# Finding the right biaxial strain in the (001) plane for a target volume per atom in CeO2 (fluorite)

My question here is simple: what biaxial strain in the (001) plane brings the volume per atom of CeO2 (fluorite) to 13.44 Å³, give or take 0.02 Å³? To find out, I ran PET-OMat-S calculations in UPET 0.3.1. Only the following settings could be computed: -2.4, -1.6, -0.8 and 0 %.

The first calculation, at 0 %, comes out at 13.59 Å³. So far the value was too high. It is well established that stretching a crystal usually gives it more volume, so the next setting to try was -0.8 %, and it gave 13.43 Å³.

Since this is within the tolerance, there was no need for another run. Interpolated between the runs, the point of exactly 13.44 Å³ comes at about -0.750 %.